### Finding the biaxial strain in its plane that gives NbWS4 (single layer) a target mean nearest-neighbour distance

The task is to find the biaxial strain in its plane that gives NbWS4 (single layer) a mean nearest-neighbour distance of 2.4469 Å, to within 0.0020 Å. The runs use PET-OMat-S in UPET. Calculations are available only at the following settings: -1.5, 0, +1.5 and +3 %.

We start at 0 % and obtain 2.4359 Å. So far the result is too low. It is known that stretching a crystal usually moves its atoms apart. The search therefore continues with +3 % and obtains 2.4566 Å. Drawing a straight line through the last two results puts the target near +1.6 %. At the nearest setting, +1.5 %, the result is 2.4457 Å. With this value inside the tolerance, no further runs are needed.

For reference, the runs are repeated below in the sequence in which they were performed.

| strain (%) | mean nearest-neighbour distance (Å) |
|---|---|
| 0 | 2.4359 |
| 3 | 2.4566 |
| 1.5 | 2.4457 |